We seek, among 11 crystals of three elements, one whose Debye temperature is 232.1 K within 10.0 K, calculating the Debye temperature of one candidate at a time with SevenNet-l3i5+D3(BJ) in SevenNet.

The table gives the known mean atomic mass of each candidate.

| candidate | mean atomic mass (u) |
|---|---|
| Al2PO5 (P-1) | 20.6 |
| Rb3Mo2Cl9 (P6_3/mmc) | 54.8 |
| ZrHfO4 (Cmmm) | 55.6 |
| ScInO3 (Cm) | 41.6 |
| Ti2Si3C5 (R3m) | 24.0 |
| Sc4GeO8 (C2/m) | 29.3 |
| La3ScO6 (R3) | 55.8 |
| LiCdN (P2_1/c) | 44.5 |
| Zr2N2O (I4/mmm) | 45.3 |
| NaBiO3 (R-3c) | 56.0 |
| InAlSb2 (I-42d) | 96.3 |

Trend for crystals of three elements from earlier results: higher mean atomic mass, mostly lower Debye temperature. The candidates are chosen accordingly.

The first candidate is Al2PO5. Its Debye temperature: 645.5 K.

Too high, so a crystal with a higher mean atomic mass is next: NaBiO3, with mean atomic mass 56.0 u. It gives 334.0 K.

Too high. Next candidate, higher in mean atomic mass: InAlSb2 (96.3 u), with 180.9 K.

Result: no crystal found. From the results so far and the rule that guided the search, the wanted crystal should have a mean atomic mass between 56.0 u and 96.3 u. No untried candidate lies in this interval. Closest result: InAlSb2, with 180.9 K.